The task is to find the biaxial strain in the (001) plane at which SiGe2SnO8 (Pm) has a minimum direct gap of 3.454 eV, to within 0.010 eV. Each run uses HSE06@PBE in GPAW 26.7.0. Before these calculations, all structures were relaxed with a different method, PBEsol. Runs can only be done at -1, -0.5, 0, +0.5 and +1 %. Nothing in between is available.

Starting at 0 %, the calculation returns 3.593 eV.

This is too high, and a single run does not show which way to go. A second run at +0.5 % gives 3.521 eV.

A straight line through the two latest runs crosses the target at about +0.97 %. The run at +1 %, nearest to this, gives 3.450 eV.

That is close enough to the target of 3.454 eV, so the search stops here after three runs.